For Ga2S3 (Cc), the share of Ga replaced by In giving an onset of strong absorption of 3.59 eV within 0.03 eV is located with r2SCAN (shifted to the HSE03 gap) calculations in VASP. Computations were restricted to 0, 25, 50, 75 and 100 %.

We start at 50 %, which gives 3.72 eV. This exceeds the target, and a single point does not show which way to move. A run at 25 % gives 3.83 eV. A straight line through the last two runs reaches the target at about 80 %. The nearest available setting, 75 %, gives 3.60 eV. This is within tolerance of the target, and the search ends.

For reference, the complete sequence of runs is tabulated below.

| share replaced (%) | onset of absorption above 10 per μm (eV) |
|---|---|
| 50 | 3.72 |
| 25 | 3.83 |
| 75 | 3.60 |